This search looks for the biaxial strain in the (0001) plane at which NaInS2 (R-3m) has a mean nearest-neighbour distance of 2.719 Å, within 0.002 Å. Each run uses PET-MAD-S 1.6 in UPET 0.3.1. Runs are available only at 0, +1, +2 and +3 %.

The first setting is 0 %. It gives 2.708 Å. So far the result is too low. Because stretching a crystal usually moves its atoms apart, the search moved to +2 %. That run gave 2.731 Å.

From a straight line through the last two runs, the target lies at about +1.0 %. At +1 %, the nearest setting, the result is 2.720 Å. No further runs are needed. The tolerance is met.

The following table gives every run from the text above. The rows follow the order of the runs.

| strain (%) | mean nearest-neighbour distance (Å) |
|---|---|
| 0 | 2.708 |
| 2 | 2.731 |
| 1 | 2.720 |